## Adjusting the biaxial strain in the (100) plane to set the minimum direct gap of Sc3AlInN5 (Cm)

We sought the biaxial strain in the (100) plane at which the minimum direct gap of Sc3AlInN5 (Cm) reaches 1.369 eV, within 0.010 eV, using PBEsol calculations in SIESTA 5.4.2. All calculations were carried out on structures that had been relaxed beforehand using r2SCAN. Runs can be carried out only at 0, +1.2, +2.4 and +3.6 %, with no intermediate settings.

We began at 0 %, which yields 1.411 eV.

With the first run placed at one end of the range of settings and its result too high, all remaining candidates lie on a single side. Among them, +1.2 % comes next, and it gives 1.343 eV. Neither 0 % nor +1.2 %, which are adjacent among the available settings, brings the result within the tolerance, even though the target of 1.369 eV lies between their results. The closest is +1.2 %, with 1.343 eV. On a straight line between the two results, the target would be reached at about +0.7 %.